**Locating the biaxial strain in the (110) plane at which BaSrTi2O6 (Fm-3m) attains a prescribed density**

Calculations with rigid-ion Morse in LAMMPS are used to determine the biaxial strain in the (110) plane at which BaSrTi2O6 (Fm-3m) attains a density of 5.52 g/cm³, to within 0.01 g/cm³. The search is confined to the settings 0, +0.5, +1 and +1.5 %, since these are the only ones at which a run can be made.

A first calculation at 0 % yields 5.55 g/cm³. It is known that stretching a crystal usually lowers its density. With the current value too high, this fixes the side on which the search must continue, and the run with +0.5 % returned 5.51 g/cm³. The result falls within the tolerance of the target, and the search is complete after two runs. Interpolating between the runs, one would reach exactly 5.52 g/cm³ at about +0.375 %.